This memo records a search among 11 crystals that contain manganese for a formation energy of -0.3203 eV/atom within 0.0600 eV/atom, calculating one candidate at a time with PBEsol in VASP 6.6.1.

The mean atomic mass of each candidate is already known and is listed below.

```json
[
  {"candidate": "Mn2AlAu (P4/mmm)", "mean atomic mass (u)": 83.5},
  {"candidate": "MnZnNiRh (Pmmm)", "mean atomic mass (u)": 70.5},
  {"candidate": "MnCoB2 (Pmc2_1)", "mean atomic mass (u)": 33.9},
  {"candidate": "MnCoNi5Ir (Pmmm)", "mean atomic mass (u)": 74.9},
  {"candidate": "LiMn2InO4 (Pmm2)", "mean atomic mass (u)": 37.0},
  {"candidate": "Mn5Ni2Pt3 (P4/mmm)", "mean atomic mass (u)": 97.7},
  {"candidate": "Mn5FeSn2 (Amm2)", "mean atomic mass (u)": 71.0},
  {"candidate": "Mn3Fe3Sn2 (P4mm)", "mean atomic mass (u)": 71.2},
  {"candidate": "Mn3Zn4W (P4/mmm)", "mean atomic mass (u)": 76.3},
  {"candidate": "MnNiP (P-62m)", "mean atomic mass (u)": 48.2},
  {"candidate": "LiMnCl3 (R-3)", "mean atomic mass (u)": 33.6}
]
```

The choice of candidate follows a trend seen in earlier results for crystals that contain manganese. There, a higher mean atomic mass mostly comes with a higher formation energy.

Candidate 1: Mn3Fe3Sn2. Result: 0.0961 eV/atom.

The result is above the target, so the next candidate has a lower mean atomic mass: MnNiP, at 48.2 u. It gives -0.6290 eV/atom.

The result is below the target, so the next candidate has a higher mean atomic mass: MnZnNiRh, at 70.5 u. It gives -0.1922 eV/atom.

Search closed without a match. The results so far and the search rule place the wanted crystal at a mean atomic mass between 48.2 u and 70.5 u. None of the untried candidates falls in that interval. Closest result: MnZnNiRh, at -0.1922 eV/atom.